# Which of the crystals of space group R3m that contain lead has the wanted elastic constant C33

The elastic constant C33 of 9 crystals of space group R3m that contain lead is not yet known. One with 76 GPa, within 2 GPa, is wanted. They are calculated one at a time with PBE in CP2K 2026.2. For each candidate, the mean nearest-neighbour distance is already known from earlier calculations. The values follow.

| candidate | mean nearest-neighbour distance (Å) |
|---|---|
| CdPbTeS | 2.9479 |
| SiSn2Pb7 | 2.9114 |
| Si6SnPb | 2.4668 |
| CdPbTeSe | 3.0200 |
| GePb2C | 2.4750 |
| HgPbTeSe | 2.8536 |
| SiGe2Pb | 2.5196 |
| SiPb3 | 2.8161 |
| SiGePb2 | 2.7332 |

Earlier results for crystals of space group R3m that contain lead show that a larger mean nearest-neighbour distance mostly goes with a lower elastic constant C33. This guides the choice among the candidates.

The search starts with GePb2C, whose elastic constant C33 is 88 GPa. This is above the target. A candidate with a larger mean nearest-neighbour distance is needed, and SiGe2Pb (2.5196 Å) is chosen. It gives 91 GPa. SiGe2Pb moved the result the wrong way despite its mean nearest-neighbour distance. The mean nearest-neighbour distance does not decide everything. The search continues. We are above the target. We therefore move to a larger mean nearest-neighbour distance. The candidate SiGePb2 has 2.7332 Å and gives 77 GPa. Its value meets the target of 76 GPa. This is the crystal that was looked for.